At which strain along [001] under uniaxial stress does the minimum direct gap of SiGeSn2O8 (Cmmm) equal 1.255 eV, within 0.010 eV? The question is answered by PBEsol calculations in VASP. The setting can take only the values -2.4, -1.2, 0, +1.2 and +2.4 %, and no others are available for calculation.

At -2.4 %, the first run yields 1.540 eV. At the limit of the range the value obtained was higher than required. The search therefore moves inward to -1.2 %, for which the calculation gives 1.467 eV. The straight line through the two most recent points crosses the target at about +2.3 %. A run at +2.4 %, the nearest available setting, gives 1.255 eV. As this is within the tolerance of the target value, no further runs were made. The search required three runs.